For FeCo2NiB4 (Pm), the biaxial strain in the (100) plane is sought at which the maximum atomic spin moment equals 0.273 μB to within 0.008 μB. Each run uses PBE in GPAW. Calculations are available only at -4.5, -3, -1.5 and 0 %.

The search begins at 0 %, with a result of 0.429 μB. With the extreme setting already giving too high a value, only settings in one direction are left to test. Next is −1.5 %, with a result of 0.378 μB. A linear estimate from the last two runs places the target near −4.6 %. The closest setting that can be run is −4.5 %, and it gives 0.268 μB. With this result inside the tolerance, the search is complete after three runs.